**Finding a crystal with a chosen band gap among crystals that contain oxygen**

Which of 13 crystals that contain oxygen has a band gap of 3.85 eV, within 0.20 eV? To find out, I calculated the band gap with PBE in GPAW for one candidate after another. Earlier calculations give the formation energy for all candidates. I list them below.

| candidate | structure | formation energy (eV/atom) |
|---|---|---|
| CaFe4HgO8 | R3m | -1.2673 |
| ZnCdGeO4 | Pmma | -1.3410 |
| TiNbO4 | Imm2 | -2.7478 |
| ZrSn2Pb3O9 | Cmm2 | -1.7386 |
| SrMoO3 | cubic perovskite | -2.3830 |
| Al2O3 | Pbcn | -2.8584 |
| HfNi2SnO6 | R3 | -1.6664 |
| Y2MnCrO6 | P-6m2 | -2.6396 |
| Lu2O3 | C2/m | -3.4491 |
| ZrHf2SiO8 | I-4m2 | -3.1080 |
| LaCo2BO6 | R32 | -1.5782 |
| ZrTi2Si3O12 | P1 | -2.8796 |
| SrNbAl2O6 | P4/mmm | -2.4766 |

I chose candidates using a trend from earlier results for crystals that contain oxygen. Within this group, a higher formation energy is mostly accompanied by a smaller band gap. I started with ZnCdGeO4, whose band gap came out as 0.60 eV. Since the result was too low, the next candidate needed a lower formation energy. I chose SrNbAl2O6, with -2.4766 eV/atom, and got 0.00 eV. Here SrNbAl2O6 went the wrong way, contrary to the rule of thumb. Clearly more than the formation energy matters, and I went on from there. To bring the value up, I turned to a crystal with a lower formation energy. That was ZrHf2SiO8, at -3.1080 eV/atom, which gave 4.15 eV. A linear estimate from the last two results points to a formation energy of about -3.0624 eV/atom. Among those left, ZrTi2Si3O12 with -2.8796 eV/atom comes closest, and its result was 4.04 eV. Since this result is within the tolerance, I stopped here. This is the crystal the search was for.